# Finding the strain along [110] under uniaxial stress that gives Li3AgBrCl3 (I4mm) its wanted maximum zone-centre phonon frequency without LO shift

This search asks at which strain along [110] under uniaxial stress Li3AgBrCl3 (I4mm) reaches a maximum zone-centre phonon frequency without LO shift of 291.1 cm⁻¹, within 0.7 cm⁻¹. The unnamed code with PBE supplies the values. The available runs use -2, -1, 0, +1 and +2 %, and nothing lies in between.

We start at 0 % and obtain 288.2 cm⁻¹.

Too low, and with only one run we cannot yet choose a direction. At -2 %, the second run yields 293.6 cm⁻¹.

The last two runs, joined by a straight line, point to about -1.1 %. At -1 %, the nearest available setting, we find 291.1 cm⁻¹.

That is close enough to the target of 291.1 cm⁻¹, and the search ends here.